### Locating a prescribed band gap within crystals of space group P3m1 that contain selenium

Which of 12 crystals of space group P3m1 that contain selenium has a band gap of 2.28 eV, within 0.08 eV? The band gap is calculated with r2SCAN in VASP 6.6.1, one candidate at a time. Before these calculations, all structures had been relaxed with PBEsol. Candidates, with their mean atomic mass as already known:

```
candidate   mean atomic mass (u)
Hg4SeS3                      122
Mn6TeSe4S                     67
Mg4TeSe3                      58
Hg2TeSe                      152
Cu3TeSe2                      79
MnZnSe2                       70
Mg3TeSeS                      52
Zn4TeSe3                      78
Cd2SnTeSe2                   105
MgHgSe2                       96
ZnHgSe2                      106
Zn3Cd3SeS5                    64
```

Previous results on crystals of space group P3m1 that contain selenium indicate that the band gap is mostly smaller when the mean atomic mass is higher. This trend directs the search.

1. The calculation for MnZnSe2 comes first and yields 0.97 eV.
2. Since the value is below the target, the search moves to a lower mean atomic mass. Mg4TeSe3, at 58 u, yields 2.33 eV.

Mg4TeSe3 meets the target of 2.28 eV with 2.33 eV, after two runs.